Search among 8 crystals that contain sulfur for one with a formation energy of -0.506 eV/atom, with a tolerance of 0.060 eV/atom. The formation energy of each candidate is calculated in turn, with PBEsol in the unnamed plane-wave code.

Below, each candidate with its mean atomic mass, which is known beforehand.

| candidate | structure | mean atomic mass (u) |
|---|---|---|
| NaLiS2 | P3m1 | 23.51 |
| NaVSO2 | P4/mmm | 27.60 |
| Zn3Hg2S5 | R3m | 75.76 |
| Ba3In2S3O3 | Imm2 | 71.44 |
| GeAs2Te2S2 | I-4m2 | 77.40 |
| SnS2 | I-42d | 60.94 |
| La2NiSiS6 | P4/mmm | 55.70 |
| Ag2S | P4_32_12 | 82.60 |

Earlier results for crystals that contain sulfur show that those with a higher mean atomic mass mostly have a higher formation energy. This guides the choice among the candidates.

Ba3In2S3O3 is calculated first and gives -1.726 eV/atom. With the value too low, Ag2S comes next for its higher mean atomic mass of 82.60 u, and it gives -0.036 eV/atom. The two most recent results, joined by a straight line, point to a mean atomic mass of roughly 79.50 u. GeAs2Te2S2, with 77.40 u, is the nearest remaining candidate, and its calculation gave 0.050 eV/atom. Moving on, since the result for GeAs2Te2S2 went away from the target and does not fit the tendency. The mean atomic mass does not settle everything. With the value too high, Zn3Hg2S5 comes next for its lower mean atomic mass of 75.76 u, and it gives -0.542 eV/atom. Found it. This crystal meets the tolerance after four runs.